Using PBE in CP2K 2026.2, the maximum zone-centre phonon frequency without LO shift is calculated for candidates from 13 elemental crystals in turn until one lies within 20 cm⁻¹ of 505 cm⁻¹.

For each candidate, the volume per atom from earlier calculations is given below.

| candidate | structure | volume per atom (Å³) |
|---|---|---|
| Sc | hcp | 24.702 |
| Ir | hcp | 14.485 |
| Si | I4/mmm | 21.541 |
| W | hcp | 16.444 |
| Hf | P6/mmm | 22.328 |
| Ru | hcp | 13.878 |
| C | diamond | 5.711 |
| As | R-3m | 22.606 |
| Cs | hcp | 118.953 |
| Cd | P6/mmm | 23.739 |
| Bi | R-3m | 37.203 |
| Au | hcp | 17.889 |
| Pt | hcp | 15.764 |

The candidates are elemental crystals. For such elemental crystals, earlier results link a larger volume per atom with a lower maximum zone-centre phonon frequency without LO shift in most cases. The choice relies on this link.

1. The first candidate is As, with a maximum zone-centre phonon frequency without LO shift of 244 cm⁻¹.
2. Below target. Next is Ru, chosen for its smaller volume per atom (13.878 Å³), with the result 253 cm⁻¹.
3. Since the value is below the target, a crystal with a smaller volume per atom is chosen next. This is C (5.711 Å³), which gives 1303 cm⁻¹.

The search ends without a match. Judging from the results so far and the rule guiding the search, the wanted crystal should have a volume per atom between 5.711 Å³ and 13.878 Å³, but none of the remaining candidates falls in that range. The closest result was that of Ru, at 253 cm⁻¹.